**Locating a prescribed density among crystals that contain arsenic**

The aim of this search is to find which of 12 crystals that contain arsenic has a density of 8.08 g/cm³, within 0.30 g/cm³. The density is calculated for one candidate at a time with LDA in the unnamed code. The known values of mean atomic mass for the candidates are collected in the table below.

| candidate | structure | mean atomic mass (u) |
|---|---|---|
| Ga3AlAs4 | P-43m | 67.0 |
| GaAs | zinc blende | 72.3 |
| B2AsN | P6/mmm | 27.6 |
| TaAs | I4_1md | 127.9 |
| SnAs | rock salt | 96.8 |
| B6As | R-3m | 20.0 |
| PtAs2 | Pa-3 | 115.0 |
| Cu2As | P4/nmm | 67.3 |
| SbAs | rock salt | 98.3 |
| As2Se | I4_1/amd | 76.3 |
| SbAs | R3m | 98.3 |
| In3As | Cu3Au type | 104.8 |

Earlier results for crystals that contain arsenic show that those with a higher mean atomic mass mostly have a higher density, and this guides the choice of candidates.

The search started from Ga3AlAs4, for which the calculated density is 5.04 g/cm³. The last result is too low, so a crystal with a higher mean atomic mass was taken next: SbAs (rock salt), with a mean atomic mass of 98.3 u. It gave 6.96 g/cm³. From a linear estimate through the last two points, a mean atomic mass of about 116.6 u is expected to meet the target. PtAs2, with 115.0 u, lies closest, and it gave 10.91 g/cm³. A straight line through the last two results places the target at a mean atomic mass of about 103.0 u. Of the remaining candidates, In3As comes nearest, at 104.8 u, and it gave 7.50 g/cm³. The search now ends without a result. According to the results so far and the rule that directed the search, a mean atomic mass between 104.8 u and 115.0 u would be needed. None of the candidates not yet tried has a value in that range. The closest result belongs to In3As, with 7.50 g/cm³.